### Crystals of space group P-3m1 that contain tin screened for a target elastic constant C33

Task: among 12 crystals of space group P-3m1 that contain tin, find one with an elastic constant C33 of 154 GPa ± 4 GPa. Candidates are calculated one by one with PET-OMAD-S in UPET 0.3.1. For reference, the mean nearest-neighbour distance of each candidate, known from previous calculations, is tabulated here.

```
candidate   mean nearest-neighbour distance (Å)
CuAuSn2                                  2.6708
Ba2SnS3                                  3.0569
Cd2SnS3                                  2.7376
Sn6SeS5                                  2.8796
CuPtSn2                                  2.6520
CaSn2Sb2                                 3.0530
GeSn2Te2Se                               2.9714
LiAuSn2                                  2.7347
ZnPtSn2                                  2.6536
ZnSn2S3                                  2.7039
Sn3TeSe2                                 3.0061
CuAu5Sn6                                 2.7493
```

Earlier results for crystals of space group P-3m1 that contain tin show that those with a larger mean nearest-neighbour distance mostly have a lower elastic constant C33. This trend, which holds for crystals of space group P-3m1 that contain tin, was used to guide the choice.

The first candidate is GeSn2Te2Se. Its elastic constant C33 comes out as 66 GPa. The value falls short of the target. A smaller mean nearest-neighbour distance is chosen, that of CuAuSn2 (2.6708 Å), giving 152 GPa. This crystal is the one sought, and the search ends here.